**A target density among crystals of space group P-6m2**

Which of 11 crystals of space group P-6m2 has a density of 4.19 g/cm³, within 0.09 g/cm³? We calculate the density candidate by candidate with PET-OMat-S+D3(BJ) in UPET 0.3.1.

We start from the mean atomic mass, which is known for all candidates:

```json
[
  {"candidate": "Ga4SeS3", "mean atomic mass (u)": 56.8},
  {"candidate": "AlGa5N6", "mean atomic mass (u)": 38.3},
  {"candidate": "AlSe", "mean atomic mass (u)": 53.0},
  {"candidate": "LaYO3", "mean atomic mass (u)": 55.2},
  {"candidate": "GaSe", "mean atomic mass (u)": 74.3},
  {"candidate": "WMoS4", "mean atomic mass (u)": 68.0},
  {"candidate": "Ca4Cd4AsP3Cl4", "mean atomic mass (u)": 57.5},
  {"candidate": "InSe", "mean atomic mass (u)": 96.9},
  {"candidate": "Al4SbPS3", "mean atomic mass (u)": 39.6},
  {"candidate": "MoSnS4", "mean atomic mass (u)": 57.1},
  {"candidate": "AlB3N4", "mean atomic mass (u)": 14.4}
]
```

For crystals of space group P-6m2, earlier results link a higher mean atomic mass with a higher density in most cases. The next choice relies on this.

We begin with AlSe and find 3.59 g/cm³.

To raise the result, we pick WMoS4, whose mean atomic mass is higher at 68.0 u. The calculation gives 6.43 g/cm³.

From a linear estimate through the last two points, the target lies at a mean atomic mass of about 56.2 u. Ga4SeS3, at 56.8 u, comes closest and returns 4.24 g/cm³.

The value meets the target of 4.19 g/cm³ within the tolerance, so this crystal is the one we want.